To find a crystal among 11 crystals of four elements with an effective electron mass of 0.32 mₑ, within 0.01 mₑ, the candidates were calculated one by one with PBEsol+D3(BJ), using SIESTA.

For each candidate, the band gap from earlier calculations is collected in the table below.

```
candidate   structure  band gap (eV)
Zn2HgTe2Se      I-4m2            0.4
NaCdHBr2         Pmmm            1.5
Mg2Hg2SeS3       Fmm2            1.2
Mg6Cd2SeS7         Cm            2.4
Cs2NaBiF6       Fm-3m            5.0
Li2CdSnS4       I-42m            1.9
In4TeSe2S          Pm            0.4
Zn6Cd2SeS7         Cm            1.7
Zn2HgSeS2          Cm            1.0
Si2GeSnO8          Pm            2.0
SrBiSbO6         P312            1.4
```

In selecting candidates, I relied on the trend found earlier for crystals of four elements: those with a larger band gap mostly showed a larger effective electron mass.

Starting with Zn6Cd2SeS7, the effective electron mass was found to be 0.16 mₑ. Since the result was too low, the next candidate was chosen with a larger band gap. This was Si2GeSnO8 (2.0 eV), which gave 0.32 mₑ. It was thus the crystal the search had aimed at, and no further candidates were examined.